Among 11 crystals of space group Cm that contain germanium, a crystal with a Young's modulus of 95.04 GPa within 0.90 GPa is sought. The candidates are calculated one after another with GFN1-xTB in tblite.

The following table lists the candidates together with their mean nearest-neighbour distance, taken from earlier calculations.

| candidate | mean nearest-neighbour distance (Å) |
|---|---|
| Si6Ge4SnC | 2.3089 |
| SiGe3 | 2.4762 |
| Ge7Sn | 2.4976 |
| SiGe11 | 2.4983 |
| Si4Ge5Sn2C | 2.3271 |
| Si3Ge7 | 2.4667 |
| Si10GeSn | 2.4199 |
| NbSi3Ge2C2 | 2.1009 |
| Si2Ge3C5 | 1.8472 |
| Si8Ge3Sn | 2.4303 |
| Si5Ge5Sn2 | 2.4684 |

Among crystals of space group Cm that contain germanium, a larger mean nearest-neighbour distance has been found in earlier results to go mostly with a lower Young's modulus, and the selection was guided accordingly.

A value of 85.35 GPa is found for the first candidate, SiGe11.

The result lies below the target. Accordingly, Si3Ge7, whose mean nearest-neighbour distance of 2.4667 Å is smaller, is calculated next and gives 95.27 GPa.

This crystal meets the target within the tolerance and is thus the one being looked for.